For NbAlPb2O6 (Pmm2), the biaxial strain in the (001) plane giving a minimum direct gap of 2.713 eV, within 0.030 eV, was sought. The runs used HSE06@PBE in GPAW 26.7.0. Before these calculations, all structures had been relaxed with LDA. Runs were available for -1.5, -0.75, 0, +0.75 and +1.5 %, and only for these.

At +1.5 %, the starting point, the result was 2.565 eV.

The first run used a setting at one end of the range and gave a value that was too low. The search therefore moved to the only side left and tried +0.75 %, which gave 2.582 eV.

Since the last step had not gone far enough, the search continued to 0 %. The result was 2.714 eV.

This was within the tolerance, and the search ended after three runs.